Finding the pressure at which Nb4P3C (Pmmm) reaches a target density

For Nb4P3C (Pmmm), we look for the pressure that brings the density to 7.04 g/cm³, within 0.03 g/cm³. The runs are done with PET-MAD-S 1.6 in UPET. Runs can only be done at 0, 5, 10, 15 and 20 GPa. Nothing in between is available.

We start at 0 GPa and obtain 6.53 g/cm³. The value so far is too low. Since pressure raises the density, the next run moves to 5 GPa, which gives 6.72 g/cm³. A straight line through the last two runs reaches the target at about 13.4 GPa. The nearest available setting is 15 GPa, which gives 7.04 g/cm³. This meets the tolerance, which ends the search after three runs.